## Search for the thickness of a film with (11-20) faces that gives TiMoN2 (P-6m2) the wanted mean nearest-neighbour distance

For TiMoN2 (P-6m2), the thickness of a film with (11-20) faces was sought at which the calculated mean nearest-neighbour distance equals 2.0329 Å within 0.0020 Å. All runs used PBEsol in VASP. At 4.3, 5.7, 7.1 and 8.5 Å, and at no other setting, runs could be performed.

The search begins at 4.3 Å, where the result is 2.0261 Å. The first run was made at one end of the available range, and its result was too low. Only settings on one side of it therefore remain, and the next run uses 7.1 Å, which gives 2.0553 Å. Since the results at 4.3 Å and 7.1 Å bracket the target, 5.7 Å is tried next. It gives 2.0324 Å. Since this is within the tolerance, no further runs are needed, and the search is complete after three runs.